# The pressure at which Mg3Zn2O5 (I4/mmm) reaches a chosen mean nearest-neighbour distance

For Mg3Zn2O5 (I4/mmm), the mean nearest-neighbour distance is to be brought to 2.086 Å, within 0.004 Å, by choosing the pressure. Calculations with PET-OMat-S in UPET at different settings settle the question. Here the available settings are 0, 5, 10 and 20 GPa, and results exist for no others.

We begin at 0 GPa and obtain 2.128 Å. We know that pressure usually brings the atoms closer together. With the value so far too high, this tells us to continue with 5 GPa, and that run yields 2.106 Å. A straight line through the last two runs reaches the target at about 9.5 GPa. The nearest available setting is 10 GPa, which gives 2.087 Å. The result agrees with 2.086 Å to within the tolerance, and no further runs are needed.